Finding the share of Sn replaced by Sb that gives Ni4CuAgSn2 (P4/mmm) a specified volume per atom

This problem asks for the share of Sn replaced by Sb that brings the volume per atom of Ni4CuAgSn2 (P4/mmm) to 14.120 Å³, within 0.007 Å³. Each run is a PET-OMat-S calculation in UPET. A run may be performed at each of the settings 0, 25, 50, 75 and 100 %, but at no other setting.

The first run, at 100 %, gives 14.157 Å³.

The first run, at the extreme setting, gave a value that was too high, which leaves only one direction open. The run at 75 % comes next and yields 14.117 Å³.

The target is thus met within the tolerance, and the search concludes after two runs.

By interpolation between the runs, a value of exactly 14.120 Å³ corresponds to about 76.9 %.